At which strain along [001] under uniaxial stress does the density of Mn3NiN (Pm-3m) reach 7.66 g/cm³, within 0.01 g/cm³? To answer this I ran calculations with PBEsol in Quantum ESPRESSO 7.5. The calculations can only be carried out at -1.5, -0.75, 0, +0.75 and +1.5 %, so the answer is limited to these settings.

The starting point was 0 %, where the result was 7.61 g/cm³.

With the result too low, I relied on the fact that stretching a crystal usually lowers its density. That points towards -0.75 %, which gave 7.63 g/cm³.

A linear estimate from the last two runs places the target at about -1.88 %. I ran the nearest available setting, -1.5 %, and obtained 7.66 g/cm³.

With this result the target is met within the tolerance, after three runs.